# Selecting among crystals of two elements by band gap

Among 8 crystals of two elements, one with a band gap of 3.98 eV, within 0.20 eV, is wanted. Calculations with LDA in GPAW treat one candidate at a time. The calculations start from structures relaxed with another method, PBE. The following table gives the known mean atomic mass of each candidate.

\begin{tabular}{lr}
\hline
candidate & mean atomic mass (u) \\
\hline
Ni2W3 (P4/mmm) & 134 \\
TaW (CsCl type) & 182 \\
CO2 (P6\_222) & 15 \\
MnPd3 (Cu3Au type) & 94 \\
Si3N4 (P6\_3/m) & 20 \\
HfO2 (Pbca) & 70 \\
TiO2 (I4\_1/amd) & 27 \\
NaBr (rock salt) & 51 \\
\hline
\end{tabular}

Among crystals of two elements, a higher mean atomic mass has in earlier results mostly gone together with a smaller band gap. The search draws on this tendency.

The first candidate is TaW. Its band gap comes out as 0.00 eV.

Too low a result points to a crystal with a lower mean atomic mass. The choice is HfO2, with 70 u. It yields 3.81 eV.

With 3.81 eV, HfO2 lies within the tolerance. The search ends after two runs.